At which biaxial strain in the (001) plane does the density of BaSrTi2O6 (P4/mmm) reach 5.66 g/cm³, within 0.02 g/cm³? I answer this question with calculations using CHGNet 0.3.0+D3(BJ) in the chgnet package. Calculations are available only at the following settings: -1.5, 0, +1.5 and +3 %.

The first run, at 0 %, gives 5.56 g/cm³.

It is known that stretching a crystal usually lowers its density. With the current value too low, this points me towards -1.5 %, where the result is 5.66 g/cm³.

This meets the target of 5.66 g/cm³ within the tolerance, which concludes the search.